Target: a maximum zone-centre phonon frequency without LO shift of 619.70 cm⁻¹, within 20.00 cm⁻¹, among 14 crystals that contain tin. Each candidate is calculated in turn using SevenNet-0 in SevenNet.

The candidates are listed below with their mean atomic mass, which is already known.

| candidate | structure | mean atomic mass (u) |
|---|---|---|
| In2Ag3Au3Sn | P3m1 | 140.3 |
| Mn6SiSnC2 | P4/mmm | 50.0 |
| SrTiSnPbO6 | P4/mmm | 55.7 |
| Si3SnC2 | P3m1 | 37.8 |
| Ti5SnP6 | C2/m | 45.3 |
| Ge2Sn4Te5Se | P3m1 | 111.4 |
| InNi3Sn3 | Cm | 92.4 |
| BaCaSn2O6 | P4/mmm | 51.1 |
| Co4GeSn | P-6m2 | 71.2 |
| Si5Sn2C | Cmm2 | 48.7 |
| WSnSeS3 | Ima2 | 79.6 |
| NaSn2 | Fd-3m | 86.8 |
| MgZnSn4O10 | Amm2 | 45.3 |
| Sr2NbSnO6 | P4/mmm | 48.3 |

The choice is guided by earlier results for crystals that contain tin: where the mean atomic mass is higher, the maximum zone-centre phonon frequency without LO shift is mostly lower.

1. Starting with Co4GeSn, the calculated maximum zone-centre phonon frequency without LO shift is 261.73 cm⁻¹.
2. The result falls short, so a lower mean atomic mass is tried: Si3SnC2, at 37.8 u, gives 822.60 cm⁻¹.
3. A straight line through the last two results puts the target at a mean atomic mass of about 49.9 u. Of those left, Mn6SiSnC2 comes nearest (50.0 u) and gives 623.71 cm⁻¹.

The search ends with this crystal, which meets the target after three runs.